The aim was to find the biaxial strain in the (010) plane at which Cd3PbTe2Se2 (Pm) has a mean nearest-neighbour distance of 2.7725 Å, to within 0.0008 Å, using PBE calculations in VASP. Calculations are available only at -2.4, -1.6, -0.8 and 0 %, so the answer is limited to these settings.

At −2.4 %, the starting point, the result is 2.7569 Å. It is known that stretching a crystal usually moves its atoms apart. As the value so far is too low, the search turned to −1.6 %, where the result was 2.7611 Å. The last two runs, joined by a straight line, suggest roughly +0.57 %, and the nearest setting we could use, 0 %, yields 2.7720 Å. This lies within the tolerance around the target of 2.7725 Å, so the search ends after three runs.